The question is at which biaxial strain in the (0001) plane the density of NbN (NiAs type) reaches 8.459 g/cm³, within 0.010 g/cm³. We answer it with r2SCAN calculations in VASP. The available runs are at -1, -0.5, 0, +0.5 and +1 % only.

We start at 0 % and get 8.332 g/cm³. The current value is too low, and stretching a crystal usually lowers its density. So the next run uses -1 %. The result is 8.459 g/cm³. This is close enough to 8.459 g/cm³, within the tolerance. The search ends after two runs.